**Search over biaxial strain in the (11-20) plane for the target mean nearest-neighbour distance of Li (hcp)**

This entry tracks a search for the biaxial strain in the (11-20) plane that brings the mean nearest-neighbour distance of Li (hcp) to 3.039 Å, within 0.004 Å, using PBEsol calculations in GPAW. Bear in mind that we can only look at 0, +1.2, +2.4 and +3.6 %, since those are the settings for which runs can be done here.

The first run, at 0 %, gives 3.065 Å. The first run sat at one end of the available settings and its value came out too high. That leaves only the settings on one side, so the next run uses +2.4 %, which gives 3.015 Å. A straight line through the last two runs reaches the target at about +1.2 %. The nearest available setting is +1.2 %, which gives 3.041 Å. This is within the tolerance of the target, so the search stops here after three runs.